Tuning the mean nearest-neighbour distance of HfTiPb2O6 (P4/mmm) by pressure

The goal is a mean nearest-neighbour distance of 2.1341 Å for HfTiPb2O6 (P4/mmm), within 0.0010 Å. We vary the pressure and calculate with r2SCAN in VASP 6.6.1. Calculations are available only at 0, 2, 4 and 8 GPa.

We start at 0 GPa. This gives 2.1452 Å.

So far the value is too high. The next setting is 2 GPa, chosen because pressure usually brings the atoms closer together. It gives 2.1383 Å.

A straight line through the last two points meets the target near 3.2 GPa. We take 4 GPa, the nearest setting, which gives 2.1316 Å.

Between the neighbouring settings 2 GPa and 4 GPa, the result passes through the target of 2.1341 Å. Neither setting is within the tolerance. The nearest result is 2.1316 Å at 4 GPa. By linear interpolation, the target would be reached at about 3.3 GPa.